Our question concerns Si5Ge2Sn3 (R3m): what pressure brings its lattice parameter c to 51.3378 Å, give or take 0.0600 Å? To find out, we run PET-OMat-S calculations in UPET 0.3.1. You are limited to the settings 0, 1.5, 3 and 6 GPa, and no runs can be made at values in between.

At 0 GPa, where we start, the calculation gives 52.1037 Å. Our current result is too high, and we know that pressure usually shortens the lattice parameters. This tells us which side of the range to search, and the next run, with 3 GPa, gives 51.4625 Å.

The result improved but did not reach the target, so we continue to 6 GPa, where the calculation gives 51.1860 Å. Since 3 GPa and 6 GPa are neighbouring settings and neither of their results comes within the tolerance of the target, there is nothing left to try, even though the target of 51.3378 Å lies between them. We therefore record 3 GPa, with 51.4625 Å, as the closest setting, and note that linear interpolation puts the target at about 4.4 GPa.